We ask which of 13 crystals that contain lithium has a minimum direct gap of 7.4 eV, within 0.4 eV. We compute the minimum direct gap for one candidate at a time with G0W0@PBE in ABINIT 10.8.3. Structural relaxation preceded these calculations and used PBEsol.

We list the candidates together with their known mean atomic masses.

```
candidate          mean atomic mass (u)
Li3Sb (Fm-3m)                      35.6
LiF (rock salt)                    13.0
LiNbO3 (P4mm)                      29.6
CsLiSnN2 (P-4m2)                   57.3
Li3ClO (Pm-3m)                     14.5
LiCuBrCl (P3m1)                    46.5
NaLiAg2Se2 (P4mm)                  67.3
Li3Bi (Fm-3m)                      57.4
LiI (rock salt)                    66.9
LiBr (wurtzite)                    43.4
LiBeP (P4/nmm)                     15.6
LiPF4 (P-43m)                      19.0
LiAlF4 (P-43m)                     18.3
```

Among crystals that contain lithium, those with a higher mean atomic mass mostly have a smaller minimum direct gap, according to earlier results. The search uses this trend. Our first candidate, LiPF4, yields 6.5 eV. This falls short of the target. The next candidate has a lower mean atomic mass. We choose Li3ClO, with 14.5 u, which yields 7.2 eV. This lies within the tolerance, so this crystal is the one looked for.